Share of P replaced by As and the volume per atom of In4SbP3 (P-43m)

We seek the share of P replaced by As at which In4SbP3 (P-43m) has a volume per atom of 26.97 Å³, within 0.10 Å³. The answer comes from LDA calculations in CP2K. We can compute results at 0, 33.3, 66.7 and 100 %, and at no other setting.

A first run at 33.3 % gives 27.67 Å³. This is too high. One run does not show which way to go. So a second run is made at 100 %. It gives 29.13 Å³. Drawing a straight line through the last two results gives about 1 %. The run at 0 %, the nearest setting, yields 26.97 Å³. This matches the target within the tolerance, so the search ends after three runs.